**Locating a desired value of density among crystals of space group R-3m**

The question is which of 8 crystals of space group R-3m has a density of 7.193 g/cm³, within 0.300 g/cm³. The density is calculated with r2SCAN in VASP 6.6.1, one candidate at a time.

The candidates are listed below together with their known mean atomic masses.

```json
[
  {"candidate": "KYO2", "mean atomic mass (u)": 40.00},
  {"candidate": "Rh3Pb2Se2", "mean atomic mass (u)": 125.87},
  {"candidate": "Ta2Nb3As5", "mean atomic mass (u)": 101.52},
  {"candidate": "TaW", "mean atomic mass (u)": 182.39},
  {"candidate": "Sn5Se3S2", "mean atomic mass (u)": 89.46},
  {"candidate": "Sc2GeTe2Se2", "mean atomic mass (u)": 82.24},
  {"candidate": "GaP", "mean atomic mass (u)": 50.35},
  {"candidate": "Mg2TeS", "mean atomic mass (u)": 52.07}
]
```

The choice was guided by earlier results for crystals of space group R-3m, in which a higher mean atomic mass usually accompanied a higher density.

1. The first candidate is Sc2GeTe2Se2, whose density comes out as 4.548 g/cm³.
2. As the value is below the target, Ta2Nb3As5 is chosen next for its higher mean atomic mass of 101.52 u, and it gives 9.226 g/cm³.
3. According to a linear estimate, the target corresponds to a mean atomic mass of about 93.14 u. The candidate closest to this among those left is Sn5Se3S2 (89.46 u), with a result of 5.721 g/cm³.

The search ended without a match. Taken together, the results and the rule that guided the search place the sought crystal at a mean atomic mass between 89.46 u and 101.52 u, yet none of the remaining candidates falls within that interval. The closest value obtained was that of Sn5Se3S2, at 5.721 g/cm³.